For MoP (WC type), the biaxial strain in the (11-20) plane is varied until the calculated volume per atom equals 14.083 Å³ within 0.040 Å³. All runs use HSE06 in the unnamed code. Calculations are available only at the following settings: -2, -1, 0, +1 and +2 %.

At −1 %, the initial run gives 13.904 Å³.
The value so far is too low. Since stretching a crystal usually gives it more volume, the next run uses +1 %, which gives 14.261 Å³.
Using a linear estimate from the last two runs, the target lies at about 0.0 %. The nearest available setting, 0 %, gives 14.078 Å³.
This is within the tolerance of the target, and the search ends.